The question was what biaxial strain in the (11-20) plane brings the minimum optical phonon frequency of Ru (hcp) to 165.09 cm⁻¹, give or take 1.00 cm⁻¹. I searched for the answer with GFN1-xTB in tblite. I can't choose the setting freely. The runs can be done at -3.6, -2.4, -1.2 and 0 % and at no other values.

I started at 0 % and got 158.70 cm⁻¹. The value from my first run was too low, and that run had used the last setting available in that direction. That left one side only, so I tried -2.4 % and got 172.44 cm⁻¹. From a linear estimate based on the last two results, the target should lie near -1.1 %. I ran the closest available setting, -1.2 %, and got 165.64 cm⁻¹. Close enough to the target, so I stopped here.